Which of the crystals of three elements has the wanted basal-plane phonon-limited resistivity at 300 K

This entry searches 12 crystals of three elements for one with a basal-plane phonon-limited resistivity at 300 K of 28.17 μΩ cm, within 1.00 μΩ cm. Candidates are calculated one by one with PBEsol in the unnamed plane-wave code. The Fermi velocity of each candidate is known from earlier calculations. The table lists them.

```
candidate  structure  mean Fermi velocity (×10⁵ m/s)
TaCo2Cu       P4/mmm                             4.2
Pt2RhIr         P3m1                             3.5
HfNbB2          R-3m                             6.5
Cu2AgIr         P3m1                             4.9
Hf2InC           R3m                             6.2
Ti2CuW        P4/mmm                             3.3
HfTiC2        P4/mmm                             5.2
AlGaNi2       P4/mmm                             6.9
Zr2TiIn       P4/mmm                             2.9
GaNiCu          P3m1                             4.8
TiTaGe2         R-3m                             4.1
TiTaB2        P4/mmm                             7.1
```

For crystals of three elements, earlier results indicate that the basal-plane phonon-limited resistivity at 300 K is mostly lower where the Fermi velocity is higher. The search uses this to decide which candidate to try.

1. Run 1 is Cu2AgIr. Its basal-plane phonon-limited resistivity at 300 K comes out as 8.93 μΩ cm.
2. The result is below the target. Zr2TiIn has a lower Fermi velocity (2.9 ×10⁵ m/s) and is tried next. It gives 37.58 μΩ cm.
3. A linear estimate from the last two results gives a Fermi velocity of about 3.6 ×10⁵ m/s. The nearest candidate left is Pt2RhIr (3.5 ×10⁵ m/s). Result: 10.94 μΩ cm.
4. A straight line through the last two results puts the target at a Fermi velocity of about 3.1 ×10⁵ m/s. Of the candidates left, Ti2CuW comes nearest, with 3.3 ×10⁵ m/s. It gives 27.61 μΩ cm.

This is the one that was looked for, with the target of 28.17 μΩ cm met.